This memo tracks a search through 9 crystals that contain sulfur for a shear modulus of 37.01 GPa, within 2.00 GPa. Each candidate is run separately with PBE in the unnamed plane-wave code. Earlier calculations give the following volume per atom for each candidate.

| candidate | structure | volume per atom (Å³) |
|---|---|---|
| Na2S | P6_3/mmc | 20.8 |
| CsS2O6 | R-3m | 11.5 |
| Nb2S5 | C2/m | 31.0 |
| FeTeS | Pmn2_1 | 17.4 |
| LaLu3S4 | Pm-3m | 21.2 |
| MgBe3Te2S2 | R3m | 20.8 |
| MgZn4S5 | R3m | 20.7 |
| Ag4GeCS6 | Cm | 24.3 |
| ZrTiS4 | P2_12_12 | 21.1 |

Earlier work on crystals that contain sulfur gives a useful rule of thumb: larger volume per atom, mostly lower shear modulus. That is what steers the next pick.

1. First up is Nb2S5, with a shear modulus of 12.03 GPa.
2. That is too low, so we move to a crystal with a smaller volume per atom: Ag4GeCS6, at 24.3 Å³. It gives 7.27 GPa.
3. Ag4GeCS6 moved us further from the target, contrary to the rule of thumb. So volume per atom alone does not decide it, and we continue. Since the value is too low, we try FeTeS, which has a smaller volume per atom of 17.4 Å³. Result: 86.02 GPa.
4. A straight line through the last two results puts the target at a volume per atom of about 21.7 Å³. Of the crystals left, LaLu3S4 comes nearest, at 21.2 Å³, and it gives 37.98 GPa.

This crystal fits the requirement, which wraps up the search after four runs.